We ask what strain along [0001] under uniaxial stress brings the transverse strain of ScAlGaInO6 (R3) to 0.7 %, allowing a deviation of 0.1 %. The answer is sought through calculations with PBE in VASP. The search is confined to the settings -3, -1.5, +1.5 and +3 %, since these are the only ones at which a run can be made.

At -1.5 %, the starting point, the result is 0.4 %.

It is known that a crystal that is stretched in one direction usually shrinks across it. With the current value too low, this fixes the side on which the search must continue, and the run with -3 % returned 0.7 %.

This lies within the tolerance, and the search ends here.